# Screening of crystals that contain magnesium for minimum direct gap

This memo describes a search among 8 crystals that contain magnesium for one with a minimum direct gap of 4.110 eV, within 0.100 eV. Candidates are calculated one by one with PBE0 in VASP. The geometries were taken from an earlier relaxation with LDA. The mean atomic masses of the candidates are known beforehand and are tabulated below.

```
candidate          mean atomic mass (u)
NaMgP (P6_3mc)                       26
MgZn2S3 (P3m1)                       42
Mg2SiGeN4 (Pc)                       26
Mg3ZnO4 (P4/mmm)                     25
Na2Mg3Te4 (P-43m)                    70
Mg3TeS2 (P3m1)                       44
Mg2SeS (P3m1)                        40
Mg3ZnO4 (R-3m)                       25
```

Earlier results for crystals that contain magnesium show that those with a higher mean atomic mass mostly have a smaller minimum direct gap. This guides the choice of the next candidate. A first calculation, for Mg2SeS, gives 4.571 eV. The result lies above the target, so MgZn2S3 is taken next because of its higher mean atomic mass of 42 u. It gives 4.454 eV. With the result too high, a candidate with a higher mean atomic mass is selected, namely Mg3TeS2 at 44 u. It yields 2.925 eV. After three runs, no untried candidate lies within the expected range of mean atomic mass, which runs from 42 u to 44 u. The nearest value recorded was 4.454 eV, for MgZn2S3. The search therefore ends here without a result.